Screening crystals that contain indium for minimum direct gap

The task is to find a crystal with a minimum direct gap of 1.7 eV, within 0.1 eV, among 12 crystals that contain indium. The minimum direct gap of each candidate is computed separately with vdW-DF-cx in SIESTA 5.4.2. All structures had been relaxed with PBEsol before these calculations were made. The candidates and their known mean atomic masses:

| candidate | structure | mean atomic mass (u) |
|---|---|---|
| AlInCu2O4 | C2/m | 41.6 |
| Al2GaInP4 | Cm | 45.3 |
| GaInP2 | P3m1 | 61.6 |
| ScInO3 | R32 | 41.6 |
| ScInN2 | C2/m | 46.9 |
| Al2GaInS6 | Cm | 43.1 |
| Sc4GaInN6 | Cm | 37.4 |
| YSc4InN6 | Cm | 39.0 |
| ScInN2 | Pmma | 46.9 |
| Al2GaInSe6 | Cm | 71.2 |
| InPO4 | P3_121 | 35.0 |
| Al2GaInO6 | Cm | 33.5 |

Among crystals that contain indium, a higher mean atomic mass mostly goes with a smaller minimum direct gap, according to earlier results. The search uses this rule.

For InPO4, the first candidate, the calculation gives 3.2 eV.

The result exceeds the target. We therefore choose ScInN2 (C2/m), whose mean atomic mass is higher (46.9 u), and obtain 1.5 eV.

From the last two results, a linear estimate gives a mean atomic mass of roughly 45.5 u. Among the candidates left, Al2GaInP4 is nearest with 45.3 u. The result is 1.7 eV.

The condition is satisfied, and the search is complete after three runs.